To find the biaxial strain in the (001) plane that brings the volume per atom of Ba4BiSb (I4mm) to 41.335 Å³ (within 0.090 Å³), I ran a series of PBEsol calculations with VASP. The choice is limited to -3, -2, -1 and 0 %, so any answer has to be one of those.

The run at 0 % is the starting point, and it yields 41.936 Å³.

At this point the result is too high. The physics helps here: stretching a crystal usually gives it more volume. So -1 % is the sensible next step, and it returns 41.297 Å³. That meets the target within the tolerance, and the search ends here.